This memo reports a search for the share of Ca replaced by K at which CaF2 (fluorite) has a lattice parameter a of 5.653 Å, to within 0.007 Å. All runs use PET-OMat-S in UPET. Only the following settings can be checked: 0, 6.25, 12.5 and 25 %.

The first run, at 0 %, gives 5.517 Å.
Too low at the extreme setting means every candidate left lies on one side of it. The next run uses 6.25 % and returns 5.532 Å.
The last step went the right way but not far enough, so 12.5 %, further on, is next. It gives 5.586 Å.
The next setting comes from a straight line through the last two runs, which hits the target at roughly 20.3 %. Nearest available is 25 %, with 5.658 Å.
Since this is within tolerance, the search ends after four runs.